The 12 crystals that contain zinc are searched for a band gap of 1.3 eV, within 0.2 eV, by calculating one candidate at a time with r2SCAN in VASP 6.6.1. All calculations use structures relaxed earlier with PBEsol. The candidates, with their known mean atomic mass:

```
candidate,mean atomic mass (u)
Hf2Zn (I4/mmm),140.79
KZn2BCl2O3 (R32),33.28
ZnAl2S4 (spinel),35.37
ZnRh2O4 (spinel),47.89
Zn3AuSbO6 (R-3c),55.53
Mn2ZnNi (P4/mmm),58.49
MgZnAl3GaO8 (R3m),26.31
Zn4PbTe4Se (R3m),105.81
ZnGa2S4 (Aem2),47.58
MgZn2CdSeS3 (Cm),55.33
LuZnSn (half-Heusler),119.69
Zn2CdHgS4 (P3m1),71.50
```

In earlier results for crystals that contain zinc, the band gap is mostly smaller where the mean atomic mass is higher. Candidates are chosen accordingly.

For ZnGa2S4, the first candidate, the band gap is 2.5 eV. Too high. Next is Zn2CdHgS4, whose mean atomic mass is higher at 71.50 u, giving 1.2 eV. The result is within the tolerance, and this crystal is the one sought.